Which biaxial strain in the (001) plane gives Cd2As3I (C2/c) a mean nearest-neighbour distance of 2.5887 Å, within 0.0020 Å? This is found by calculation, with PBEsol in the unnamed plane-wave code. No setting other than 0, +1.5, +3 and +4.5 % can be run.

First run at +1.5 %: the result is 2.6021 Å.

0 % is tried next because the value so far is too high and stretching a crystal usually moves its atoms apart. The result is 2.5879 Å. The result is within the tolerance. The search is complete after two runs.